Crystals that contain zinc: screening by formation energy

This entry searches 10 crystals that contain zinc for a formation energy of −0.51 eV/atom, allowing a deviation of 0.09 eV/atom. Each candidate is calculated separately with PBEsol in VASP. Previous calculations have established the mean nearest-neighbour distance of all candidates. The values are collected in the table that follows.

```
candidate     structure  mean nearest-neighbour distance (Å)
Ca2MnZnO6        P4/mmm                                1.993
BaSrZnWO6         F-43m                                2.122
Cu2ZnSnS4        Pmn2_1                                2.296
NaZnP      half-Heusler                                2.621
Zn3CuO4            Imm2                                1.986
Mg4ZnHgO6         P-3m1                                2.135
Zn3AgSbO6          R-3c                                1.967
ZnCuN      half-Heusler                                2.188
ZnReS4             P2/m                                2.290
MgZnSiO4     I2_12_12_1                                1.739
```

Among crystals that contain zinc, a larger mean nearest-neighbour distance has generally gone together with a higher formation energy in earlier results, and the search makes use of this.

The first calculation concerns Ca2MnZnO6, and the result is −1.94 eV/atom. As the result falls short of the target, the next candidate should have a larger mean nearest-neighbour distance. Cu2ZnSnS4, with 2.296 Å, gives −0.48 eV/atom. Its value lies within the tolerance, and this crystal is accordingly the one that was sought. The search required two runs.